For Si5Ge3 (Pmm2), we vary the biaxial strain in the (001) plane until the volume per atom matches 21.63 Å³ to within 0.03 Å³, calculated with Tersoff in LAMMPS. The accessible settings are restricted to 0, +1, +2 and +3 %.

A first calculation at 0 % returns 20.95 Å³. The value obtained so far is too low. It is known that stretching a crystal usually gives it more volume, so the search moves to +1 % and obtains 21.19 Å³.

Drawing a straight line through the last two results points to about +2.8 %. The run at +3 %, closest to this, gives 21.64 Å³. This value falls inside the tolerance, which concludes the search.